The task is to find the biaxial strain in the (001) plane at which Ga2PN (P4/mmm) has a volume per atom of 13.109 Å³, to within 0.040 Å³. The calculations use PET-OMAD-S in UPET 0.3.1. Only the following settings are available for runs: -2.4, -1.2, 0, +1.2 and +2.4 %.

The run at +2.4 % comes first and gives 13.713 Å³. Because stretching a crystal usually gives it more volume, a result that is too high points toward 0 %. Running at 0 %, we obtain 13.248 Å³. If the value changes linearly, the target lies at about -0.7 %. So we take -1.2 %, the nearest setting, and find 13.027 Å³. Between -1.2 % and 0 %, which are adjacent settings, the result crosses the target of 13.109 Å³. Neither of them is within the tolerance, however. Of the two, -1.2 % comes closest with 13.027 Å³. Drawing a straight line between the two results, we would expect the target at about -0.8 %.

It helps to see all the runs together. The table gives them in the order in which they were done.

```
strain (%),volume per atom (Å³)
2.4,13.713
0,13.248
-1.2,13.027
```